At which biaxial strain in the (001) plane does the volume per atom of InAg (P4/mmm) reach 20.169 Å³, within 0.030 Å³? revPBE+D3(BJ) calculations in GPAW are used to find out. Only 0, +1.2, +2.4 and +3.6 % can be used as settings for the runs.

Starting from 0 % gives 19.616 Å³.
Because stretching a crystal usually gives it more volume, a value that is too low points to +1.2 % as the next setting. That run gives 19.831 Å³.
A linear estimate from the last two points gives about +3.1 %. The closest setting available, +3.6 %, gives 20.170 Å³.
The tolerance is met, and the search concludes.